Runs with PBEsol in VASP are to find the pressure at which the band gap of Zn3SeS2 (P3m1) is 1.576 eV, within 0.010 eV. Choice of setting is restricted to 0, 1.5, 3 and 6 GPa.

Start at 0 GPa, giving 1.496 eV. Since the first run already sat at an end of the range and came out too low, the search can only move the other way. 1.5 GPa gives 1.571 eV. The target of 1.576 eV is met within tolerance, so the search stops here.